For MnFe2Ni5Pt4 (Pmmm), we look for the strain along [100] under uniaxial stress that brings the transverse strain to −0.8 %, allowing a deviation of 0.1 %, and we do so by running SevenNet-l3i5 calculations in SevenNet 0.13.0. The calculations, however, can be carried out only at -2, -1, +1 and +2 %, so any answer has to come from among these settings.

The first run, at −1 %, gives 0.4 %. So far the result is too high. Physics tells us that a crystal that is stretched in one direction usually shrinks across it, and following that hint we move to +1 %, where the value comes out at −0.4 %.

If we draw a straight line through the last two results, it meets the target at roughly +2.0 %. We therefore run at +2 %, the closest setting available, and obtain −0.8 %. This meets the target of −0.8 % within the tolerance, which brings the search to an end.